Calculations with PBEsol in VASP 6.6.1 are used to determine the biaxial strain in the (001) plane at which the volume per atom of Sc2GaInS6 (Cm) equals 21.6 Å³, within 0.1 Å³. It is assumed that runs are possible at -2, -1, 0, +1 and +2 % and at no other settings.

First, the calculation is carried out at 0 %. The result is 21.1 Å³. The next setting is fixed by the observation that stretching a crystal usually gives it more volume. As the present value is too low, the run is made at +1 %. It gives 21.3 Å³.

A straight line through the last two runs reaches the target at about +2.5 %. The nearest available setting is +2 %, which gives 21.6 Å³. The target of 21.6 Å³ is thus met within the tolerance, and the search is complete after three runs.